For SiGe3 (P-4m2), the density should reach 4.68 g/cm³, give or take 0.01 g/cm³. The setting varied is the biaxial strain in the (001) plane, and each run uses LDA in CP2K 2026.2. Runs are available only at the following settings: 0, +1.2, +2.4 and +3.6 %.

At 0 %, the starting point, the result is 4.82 g/cm³. At this point the value is too high. We know that stretching a crystal usually lowers its density. Following that, the next choice is +1.2 %, and the result is 4.75 g/cm³. Drawing a straight line through the last two results puts the target near +2.4 %. The closest setting on offer is +2.4 %, and it gives 4.68 g/cm³. This is close enough to 4.68 g/cm³, so no further runs are needed.